Our target is a mean nearest-neighbour distance of 1.8662 Å, with a tolerance of 0.0300 Å. The candidates are 9 crystals that contain aluminium. We compute their mean nearest-neighbour distances one by one with PBE in VASP 6.6.1. We already have the mean atomic mass for each crystal. It is shown in the table.

```
candidate,structure,mean atomic mass (u)
La2AlTlO6,P4/mmm,60.52
Al3GaIn2N6,P31c,38.70
Al5CuIr,P-6m2,55.81
AlGa5P2N4,Cm,41.13
AlGa2In3As6,P31m,80.03
Al6SbP5,Pmm2,36.54
AlIn2Sb2P,P3m1,88.52
Al2Ga2AsPN2,P2,40.91
Al3In2BN6,P3m1,33.79
```

Earlier results give us a guide for crystals that contain aluminium. The mean atomic mass and the mean nearest-neighbour distance mostly rise together in them. So a higher mean atomic mass points to a larger mean nearest-neighbour distance.

A first calculation for AlGa2In3As6 yields a mean nearest-neighbour distance of 2.5377 Å.

The last result lies above the target. We pick Al6SbP5, since its mean atomic mass of 36.54 u is lower. Its result is 2.4071 Å.

We are above the target. We therefore move to a lower mean atomic mass. The candidate Al3In2BN6 has 33.79 u and gives 1.8505 Å.

The tolerance is met. We have found the crystal after three runs.